Using GLLB-SC in GPAW, the minimum direct gap is calculated for candidates from 8 crystals of space group R-3c in turn until one lies within 0.300 eV of 7.761 eV. Before the present calculations, each structure was relaxed with r2SCAN.

The candidates and their known mean atomic mass are as follows.

| candidate | mean atomic mass (u) |
|---|---|
| NaPO3 | 20.39 |
| TeO3 | 43.90 |
| InBO3 | 34.73 |
| GaBO3 | 25.71 |
| In2O3 | 55.53 |
| AlF3 | 20.99 |
| Ga2O3 | 37.49 |
| ScF3 | 25.49 |

The candidates are crystals of space group R-3c. For such crystals of space group R-3c, earlier results link a higher mean atomic mass with a smaller minimum direct gap in most cases. The choice relies on this link.

1. GaBO3 is calculated first and gives 6.752 eV.
2. The value falls short of the target, so the search moves to a lower mean atomic mass. AlF3, at 20.99 u, gives 13.714 eV.
3. Fitting a straight line to the last two points gives a target mean atomic mass near 25.03 u. ScF3, with 25.49 u, is the nearest candidate left and gives 11.079 eV.

Result of the search: no match. To meet the target of 7.761 eV, the wanted crystal should have a mean atomic mass between 25.49 u and 25.71 u, judging from the computed values and the rule used to choose candidates. No untried candidate lies in this range. The best result was 6.752 eV, for GaBO3.